### Crystals of two elements with a chosen volume per atom

Among 12 crystals of two elements, one is wanted with a volume per atom of 12.74 Å³, give or take 0.30 Å³. The volume per atom comes from PET-MAD-S 1.6 calculations in UPET 0.3.1, run for one candidate at a time. Below is the mean atomic mass of each candidate, known beforehand.

\begin{tabular}{lr}
\hline
candidate & mean atomic mass (u) \\
\hline
VC (WC type) & 31 \\
As2O3 (P4\_2/mcm) & 40 \\
W5Mo (Cmmm) & 169 \\
Li2Au (I4/mcm) & 70 \\
WMo2 (Fmmm) & 125 \\
TaMo4 (Fmmm) & 113 \\
WMo4 (I4/m) & 114 \\
SnO2 (Pbca) & 50 \\
GeC (wurtzite) & 42 \\
Zr2Ir (I4/mcm) & 125 \\
MgTe2 (R-3m) & 93 \\
ScAg (CsCl type) & 76 \\
\hline
\end{tabular}

Among crystals of two elements, a higher mean atomic mass has mostly gone with a larger volume per atom in earlier results. That is a useful guide for picking the next candidate.

A first calculation for WMo2 yields a volume per atom of 15.87 Å³.

That is too high, so the next candidate has a lower mean atomic mass: MgTe2, with 93 u. It gives 32.40 Å³.

The result for MgTe2 moved away from the target, against the rule of thumb, so the mean atomic mass is not all that counts. The search goes on. Since the result is above the target, a crystal with a lower mean atomic mass comes next. As2O3, at 40 u, gives 12.47 Å³.

The result falls within the tolerance, so this crystal is the answer and no more candidates need checking.